This search looks for the biaxial strain in the (111) plane that brings the mean nearest-neighbour distance of MgO (rock salt) to 2.094 Å within 0.003 Å. All runs use PET-OMAD-S in UPET 0.3.1. Only the settings -2.4, -1.2, 0, +1.2 and +2.4 % were available for the runs.

At 0 %, the first run yields 2.109 Å. It is known that stretching a crystal usually moves its atoms apart. With the current value too high, this points to -2.4 %, and the result there is 2.081 Å. A straight line through the last two runs reaches the target at about -1.3 %. The nearest available setting is -1.2 %, which gives 2.095 Å. Here the target of 2.094 Å is met within the tolerance, after three runs in total.